## Looking through crystals that contain strontium for a given formation energy

We're looking among 11 crystals that contain strontium for one with a formation energy of −3.4057 eV/atom, give or take 0.1000 eV/atom. Each candidate is calculated with PBEsol in VASP 6.6.1, one after the other.

We can start from what earlier calculations tell us, namely the volume per atom of each candidate:

```
candidate      structure  volume per atom (Å³)
BaSrHf2Au4Bi4        R3m                  28.1
Sr4ZrHfSn2O12       I4/m                  13.5
SrCdS2O8            Amm2                  13.3
SrTiIn2O6            R32                  13.2
SrPbO3            I4/mcm                  14.8
Cs2Sr2Br3Cl3       P-4m2                  38.4
Sr2CrFeSe6         Fm-3m                  22.9
Sr2TiN2Cl2        I4/mmm                  17.8
SrSi2             P4_332                  22.8
SrMgHf2O6          I-42m                  12.5
Sr3HfTi2O9         P-3m1                  12.4
```

For crystals that contain strontium, the volume per atom and the formation energy have mostly risen together in earlier results: a larger volume per atom, a higher formation energy. That tells us where to look next.

1. The first candidate is Sr2TiN2Cl2, which gives −1.7726 eV/atom.
2. The value is above the target, so we move to Sr3HfTi2O9, with its smaller volume per atom of 12.4 Å³. It gives −3.3424 eV/atom.

So this crystal is the match, and the search ends after two runs.